**Target volume per atom of Ge3Sn2Te2Se3 (R3m) via control of strain along [010] under uniaxial stress**

The question is at which strain along [010] under uniaxial stress the volume per atom of Ge3Sn2Te2Se3 (R3m) equals 25.293 Å³, to within 0.020 Å³. It is answered by PBEsol calculations carried out in VASP. Runs are available only at the following settings: -1.2, 0, +1.2 and +2.4 %.

The initial calculation at 0 % yields 25.393 Å³.

Because stretching a crystal usually gives it more volume, and the value obtained so far is too high, the search moves to -1.2 %. This run gives 25.295 Å³. The tolerance is met. No further runs are made.